This part searches for a value of the biaxial strain in the (001) plane that brings the volume per atom of TiO2 (P4_2/mnm) to 10.33 Å³. Results within 0.01 Å³ count as a match. The method is PBEsol, and the program is the unnamed code. The calculations can only be done at -1, -0.5, 0, +0.5 and +1 %.

The first calculation is at +1 %. The result is 10.47 Å³. So far the result is too high. Since stretching a crystal usually gives it more volume, the next setting should be 0 %. The run with 0 % gives 10.33 Å³. The result matches 10.33 Å³ within the tolerance. So the search stops after two runs.